The question here is what biaxial strain in the (0001) plane brings the volume per atom of Pt3Te4 (R-3m) to 24.40 Å³, to within 0.03 Å³. Calculations with r2SCAN+rVV10 in VASP answer it. The settings we could run are 0, +1, +2 and +3 %. Nothing in between was computed.

First run at 0 %: 23.80 Å³. The value so far is too low. Since stretching a crystal usually gives it more volume, the next run goes to +1 %, which gives 23.99 Å³. A straight line through the last two runs reaches the target at about +3.2 %. The nearest available setting is +3 %, which gives 24.40 Å³. Good enough. The search ends here, after three runs in total.